## Finding the strain along [010] under uniaxial stress that gives MnFeNi5Pd (Amm2) a target mean nearest-neighbour distance

At which strain along [010] under uniaxial stress does the mean nearest-neighbour distance of MnFeNi5Pd (Amm2) come to 2.482 Å, within 0.001 Å? Calculations with PBE in VASP 6.6.1 answer the question. Runs exist only at the following settings: -3.6, -2.4, -1.2 and 0 %.

We start at 0 % and obtain 2.500 Å.

The value so far is too high. Since stretching a crystal usually moves its atoms apart, the search moves to −1.2 %, which gives 2.496 Å.

The direction is right but the step is too small. A run further on, at −2.4 %, gives 2.489 Å.

A straight line through the two latest runs hits the target at roughly −3.6 %. At −3.6 %, the nearest available setting, the result is 2.482 Å.

This lies within the tolerance, so the search stops.

The following table records all runs from this section in the order they ran.

| strain (%) | mean nearest-neighbour distance (Å) |
|---|---|
| 0 | 2.500 |
| −1.2 | 2.496 |
| −2.4 | 2.489 |
| −3.6 | 2.482 |